## Biaxial strain in the (001) plane and the band gap of BaSrZrSnO6 (F-43m)

The question addressed here is at which biaxial strain in the (001) plane the band gap of BaSrZrSnO6 (F-43m) comes to 4.440 eV, allowing a deviation of 0.020 eV. Calculations with PBEsol, run in GPAW 26.7.0, are used to answer it. Runs can be carried out at -0.8, 0, +0.8 and +1.6 % and at no other settings.

A first calculation at +1.6 % returns 4.060 eV. The search began at one end of the settings, where the result turned out too low. Only one direction was left open after that, and the following run, at +0.8 %, gave 4.189 eV.

A linear estimate from the last two runs places the target near -0.76 %, so the next run is made at the nearest available setting, -0.8 %. It yields 4.433 eV. The result falls within the tolerance around the target 4.440 eV, which ended the search after three runs.